The aim is to find the biaxial strain in the (001) plane at which AlCo (CsCl type) has an in-plane stress of −0.86 GPa (tolerance 0.20 GPa). Calculations were run with CHGNet 0.3.0 in the chgnet package. The available settings are limited to -1, -0.5, +0.5 and +1 %.

The first run, at +0.5 %, gives 1.04 GPa. It is known that more stretching needs more tensile stress. As the value at this point was too high, −0.5 % was chosen next and returned −0.88 GPa. The result falls within the tolerance, which completes the search.